At which share of Al replaced by Ga does the volume per atom of SrAlGe (P-6m2) come to 25.651 Å³, within 0.008 Å³? We answer this with SevenNet-l3i5 runs in SevenNet. We can run the calculations only at 0, 25, 50, 75 and 100 %.

We start at 100 % and get 25.581 Å³. Since the first run already uses an extreme setting and its value is too low, the search can only move one way. 75 % is next and gives 25.648 Å³. That lies close enough to 25.651 Å³, and the search ends after two runs.